### Finding the biaxial strain in the (0001) plane that gives NiTe (NiAs type) a chosen density

This page records a search for the biaxial strain in the (0001) plane at which the density of NiTe (NiAs type) comes to 8.65 g/cm³, with a tolerance of 0.01 g/cm³. All runs use PBEsol in the unnamed code. We can run calculations at -0.5, 0, +0.5 and +1 % and at no other settings.

A first calculation at 0 % yields 8.75 g/cm³.

The current value is too high. It is known that stretching a crystal usually lowers its density, so +1 % is the sensible next step. The run at +1 % gives 8.65 g/cm³. This meets the target of 8.65 g/cm³ within the tolerance, so no further runs are needed.